# Pressure as a route to a target lattice parameter a in ZrTaCu2 (P4mm)

The question is at which pressure the lattice parameter a of ZrTaCu2 (P4mm) reaches 4.523 Å, within 0.003 Å. Calculations with revPBE in VASP answer it. Calculations are available only at 0, 2, 4 and 6 GPa, so the answer must be chosen from these settings.

At 0 GPa, the starting point, the result is 4.545 Å. It is known that pressure usually shortens the lattice parameters. The present value is too high, so the search moves to 4 GPa and obtains 4.501 Å. A straight line through the last two runs reaches the target near 2.0 GPa. The nearest available setting, 2 GPa, gives 4.522 Å. The target of 4.523 Å is thereby reached within the tolerance, after three runs in total.